## Searching crystals that contain yttrium for a wanted volume per atom

Among 8 crystals that contain yttrium, which one reaches a volume per atom of 15.585 Å³, within 0.400 Å³? We calculate the volume per atom with MS-B86bl in VASP, candidate by candidate. We already know the mean atomic mass of every candidate. It is listed below:

\begin{tabular}{lrr}
\hline
candidate & structure & mean atomic mass (u) \\
\hline
YGe & Cmcm & 80.77 \\
YGaCO & P6\_3mc & 46.66 \\
YInCO & P6\_3mc & 57.93 \\
YN & rock salt & 51.46 \\
YScCO & P6\_3mc & 40.47 \\
Y6Al2N & Fm-3m & 66.82 \\
YAlCO & P6\_3mc & 35.97 \\
La3YN4 & Pm-3m & 70.21 \\
\hline
\end{tabular}

For crystals that contain yttrium, mean atomic mass and volume per atom tend to rise together. A higher mean atomic mass mostly means a larger volume per atom. This trend steers the search.

The search begins with La3YN4, which gives 17.741 Å³. The result is too high. YInCO has a lower mean atomic mass, namely 57.93 u. It comes out at 15.920 Å³. This is the crystal we wanted. No further candidates are needed.